# Target maximum zone-centre phonon frequency without LO shift among crystals of space group R3m

Which of 13 crystals of space group R3m has a maximum zone-centre phonon frequency without LO shift of 421.5 cm⁻¹, to within 20.0 cm⁻¹? Calculations with SevenNet-l3i5 in SevenNet, one candidate at a time, answer this.

The table below gives the mean atomic mass of each candidate, which is already known.

| candidate | mean atomic mass (u) |
|---|---|
| MgGaInS4 | 48.2 |
| InAg2AuPd | 126.8 |
| Sn4TeS7 | 68.9 |
| Co2NiRu2 | 75.7 |
| ZnCoTeO | 67.0 |
| In4SbAs2P | 95.2 |
| Cd2TeSe | 107.8 |
| Hf2Nb2CrC5 | 65.5 |
| AlInSbP | 73.6 |
| HfCrCN | 64.1 |
| Co2Ni2RuSi10 | 41.1 |
| InNiAg2Au | 117.2 |
| AgPd2Sn | 109.9 |

Among crystals of space group R3m, a higher mean atomic mass has mostly gone with a lower maximum zone-centre phonon frequency without LO shift in earlier results. We use this to choose the next candidate. Starting with HfCrCN, the result is 625.5 cm⁻¹. This is above the target, so we move to a crystal with a higher mean atomic mass, namely In4SbAs2P (95.2 u), which gives 300.9 cm⁻¹. The last two results, taken on a straight line, reach the target at a mean atomic mass of approximately 83.6 u. The candidate closest to this value is Co2NiRu2 (75.7 u), for which the result is 292.8 cm⁻¹. For Co2NiRu2, the result moves away from the target, which the rule of thumb did not lead us to expect. Other factors besides the mean atomic mass must play a part, so the search goes on. Since the value is too low, a crystal with a lower mean atomic mass comes next. That is Hf2Nb2CrC5, at 65.5 u, and it yields 682.7 cm⁻¹. The linear estimate from the last two results is a mean atomic mass of about 72.3 u. The closest remaining candidate is AlInSbP, at 73.6 u, which gives 417.3 cm⁻¹. That matches the target of 421.5 cm⁻¹, and the search stops after five runs.